For Ga3As2P (P3m1), the biaxial strain in the (0001) plane is sought at which the minimum direct gap comes to 0.99 eV, with a tolerance of 0.01 eV. Each run uses r2SCAN+D3(BJ) as implemented in GPAW 26.7.0. The calculations used structures previously relaxed with PBE. The available runs are restricted to the settings 0, +0.5, +1 and +1.5 %.

At 0 %, the first run yields 1.04 eV. Because the initial run was made at the extreme setting and its value was too high, the search could continue in one direction only. At +0.5 % the value is 0.99 eV. This meets the target within the tolerance, and the search is concluded.